For HfTeSe (single layer), I searched for the share of Se replaced by S that gives a mean nearest-neighbour distance of 2.666 Å within 0.004 Å, using calculations with PBE in GPAW. The settings available to me were 0, 25, 50, 75 and 100 %, and no others.

At 50 %, where I began, the value came out as 2.688 Å. The first result was too high. To see which direction would bring it down, I also calculated at 25 % and got 2.709 Å. I drew a straight line through my last two results, which crosses the target near 76 %. The nearest setting available was 75 %, giving 2.678 Å. A linear estimate from the last two runs put the target at about 94 %. I could not use that value exactly, so I ran 100 % instead and obtained 2.668 Å. Since this lies within the tolerance, I took it as the final result and stopped.